Which of 16 point defects in crystals that contain iridium has a defect formation energy of 2.774 eV, to within 0.100 eV? Each candidate is calculated in turn with PBE in VASP. Previously calculated values of the maximum shift of a host atom are as follows for each candidate.

```
candidate    crystal structure                                                                                                defect  max. shift of a host atom (Å)
Al5Cu2AgIr2                 Cm                                      Al vacancy (next to 2 Ag, 2 Al, 3 Cu and 3 Ir), cell of 29 atoms                           0.32
PtIrW2                    Pmm2                                                      Pt-on-W antisite (site 2 of 2), cell of 32 atoms                           0.04
PtIrSi2                 P2_1/m                                                                     Ir interstitial, cell of 33 atoms                           0.34
TiIrO4                   I-4m2                                                                   Ti-on-Ir antisite, cell of 30 atoms                           0.08
Lu2AgIrBi2                 R3m                                                            Bi vacancy (4-fold site), cell of 23 atoms                           0.17
PdIr2                   I4/mmm                                                                          Ir vacancy, cell of 26 atoms                           0.12
CuIr2S4                 spinel                                                                      C interstitial, cell of 29 atoms                           1.40
TiIr2RuO8                 Cmm2                                                                      N interstitial, cell of 25 atoms                           0.66
Al4CuPtIr2                  Pm                                                                          Cu vacancy, cell of 31 atoms                           0.08
Sc4Al2CuIr                R-3m  Sc vacancy (next to 4 Al, 3 Cu and 1 Ir), +0.5% biaxial strain in the (0001) plane, cell of 31 atoms                           1.00
Ti3IrSi4                    Pm                                                            Si vacancy (site 2 of 4), cell of 31 atoms                           0.16
SrIr2              cubic Laves                                                                          Ir vacancy, cell of 23 atoms                           0.16
Rh3IrO8                   C2/m                                                             O vacancy (site 3 of 3), cell of 23 atoms                           0.05
Ir3RuO8                   Cmmm                                                             O vacancy (site 2 of 3), cell of 23 atoms                           0.21
CoIrSi2                   P2_1                                            Si vacancy (next to 3 Co, 4 Ir and 6 Si), cell of 31 atoms                           0.24
SrIrO3                    Cmcm                                                                          Sr vacancy, cell of 29 atoms                           0.21
```

Among point defects in crystals that contain iridium, a larger maximum shift of a host atom has mostly gone with a higher defect formation energy in earlier results. The search uses this to pick the next candidate.

1. The first calculation, for the O vacancy in Rh3IrO8, gives a defect formation energy of 2.613 eV.
2. As the result is too low, the search moves to a larger maximum shift of a host atom, choosing the Ti-on-Ir antisite in TiIrO4 (0.08 Å). This gives -7.814 eV.
3. For the Ti-on-Ir antisite in TiIrO4 the result moves away from the target, which shows that the maximum shift of a host atom does not decide everything. As the result is too low, the search moves to a larger maximum shift of a host atom, choosing the C interstitial in CuIr2S4 (1.40 Å). This gives 2.832 eV.

This crystal is therefore the one that was looked for, and no further candidates need checking.